# Finding the biaxial strain in the (100) plane that gives CoNiGe2 (Pmc2_1) its target volume per atom

This part of the work searches over biaxial strain in the (100) plane for CoNiGe2 (Pmc2_1) until its volume per atom matches 13.504 Å³ to within 0.006 Å³, using PET-OMat-S calculations in UPET 0.3.1. Only -1.5, -0.75, 0, +0.75 and +1.5 % are open to us as settings for the runs.

Starting from 0 %, we get 13.431 Å³. So far the result is too low. Since stretching a crystal usually gives it more volume, we moved to +0.75 % next, and that gave 13.468 Å³. A straight line through the last two runs reaches the target at about +1.48 %. The nearest setting we can use is +1.5 %, which gives 13.502 Å³. That is within the tolerance, so the search ends here after three runs.